The question here is which of 13 films with (010) faces that contain oxygen has an ionisation energy of 7.042 eV, within 0.100 eV. We calculate the ionisation energy one candidate at a time with PBEsol in SIESTA. The table below lists the band gap for each candidate, taken from earlier calculations.

| candidate | crystal structure | film | band gap (eV) |
|---|---|---|---|
| SiSnSO3(010) | – | 9 Å, S at the surface | 0.975 |
| SiSnSeO3(010) | – | 9 Å, Se at the surface | 0.667 |
| Li2TaNbO6(010) | Amm2 | 9.8 Å | 2.995 |
| ZrTiO4(010) | Pc | 14.9 Å | 2.965 |
| PbSO3(010) | P2_1/m | 8.0 Å | 2.461 |
| NaHO(010) | P2_1/m | 5.1 Å | 2.757 |
| Sr2CuO3(010) | Immm | 8.0 Å | 0.522 |
| PtGeO3(010) | Cc | 17.6 Å | 0.374 |
| ZrHfO4(010) | Cmmm | 10.4 Å | 2.793 |
| Ba2CuO3(010) | Immm | 8.2 Å | 0.579 |
| LaTaO4(010) | C2/c | 11.4 Å | 3.803 |
| ZrHfSeO3(010) | – | 10 Å, Se at the surface | 1.885 |
| Mg3ZnO4(010) | C2/m | 7.5 Å | 1.424 |

Among films with (010) faces that contain oxygen, earlier results show that a larger band gap mostly comes with a higher ionisation energy. This guides which candidate we try next.

1. We begin with SiSnSO3(010). The calculation gives 5.398 eV.
2. With the value below the target, PbSO3(010) is tried next for its larger band gap of 2.461 eV. The result is 5.973 eV.
3. As the result falls short of the target, Li2TaNbO6(010), with a larger band gap of 2.995 eV, is calculated next and gives 7.502 eV.
4. Linearly, the last two results point to a band gap near 2.834 eV. The closest candidate still open is ZrHfO4(010) at 2.793 eV, which gives 6.772 eV.
5. This is below the target. The next crystal is ZrTiO4(010), whose band gap of 2.965 eV is larger. It gives 6.978 eV.

This result is close enough to 7.042 eV, which makes it the crystal we were after.